The goal is an effective electron mass of 1.9 mₑ, within 0.1 mₑ. We test 9 crystals that contain tantalum one by one, using r2SCAN in GPAW 26.7.0. Earlier calculations give the band gap of each candidate:

\begin{tabular}{lr}
\hline
candidate & band gap (eV) \\
\hline
K3TaO8 (I-42m) & 3.9 \\
YTaO4 (P2/c) & 4.5 \\
Ta3VO10 (Amm2) & 2.3 \\
Rb2TaNbO6 (Pmm2) & 2.7 \\
LuYTa2O8 (P2) & 4.6 \\
TaN (I4\_1md) & 0.8 \\
ScTaNbAlO8 (Cm) & 3.8 \\
TaNbO5 (Cmcm) & 1.8 \\
LuHf2TaO8 (I-4) & 4.3 \\
\hline
\end{tabular}

Earlier results for crystals that contain tantalum show that a larger band gap mostly goes with a larger effective electron mass. This guides the choice. We start with Ta3VO10. It gives 1.5 mₑ. Since this is too low, a crystal with a larger band gap is taken next: Rb2TaNbO6, with a band gap of 2.7 eV, which gives 0.6 mₑ. The result for Rb2TaNbO6 moved away from the target, against the rule of thumb. So band gap is not all that counts. The search goes on. Since the value is too low, we try LuYTa2O8. Its band gap of 4.6 eV is larger. The result is 1.9 mₑ. The target is met by LuYTa2O8, at 1.9 mₑ. In total, we made three runs.